### Screening crystals of space group I-4 that contain oxygen by band gap

To find which of 11 crystals of space group I-4 that contain oxygen has a band gap of 4.883 eV, within 0.090 eV, we run HSE06@PBE calculations in GPAW on one candidate at a time. All structures had first been relaxed with a separate method, PBEsol.

The mean atomic mass of every candidate is already known:

```
candidate,mean atomic mass (u)
ZrHfGe2O8,45.2
YTaSi2O8,37.8
Sr2WMoO8,48.6
BPO4,17.6
CsLaAu4O8,84.8
Zr2HfSnO8,50.6
YTaGe2O8,45.3
SrZrHfPbO6,66.1
Ba2WTeO8,59.5
Al4As3PO16,25.8
Zn4SiGeO8,35.0
```

Earlier results for crystals of space group I-4 that contain oxygen show that those with a higher mean atomic mass mostly have a smaller band gap. We use this to guide the choice. Candidate one is YTaSi2O8, and its band gap is 5.401 eV. That is too high, so the next crystal should have a higher mean atomic mass: ZrHfGe2O8, with 45.2 u. It gives 6.087 eV. This is a step in the wrong direction: ZrHfGe2O8 breaks the rule of thumb. More than mean atomic mass matters here, and we keep looking. Since the value is too high, the next candidate has a higher mean atomic mass: Ba2WTeO8 with 59.5 u, giving 4.853 eV. Ba2WTeO8 meets the target with 4.853 eV, after three runs.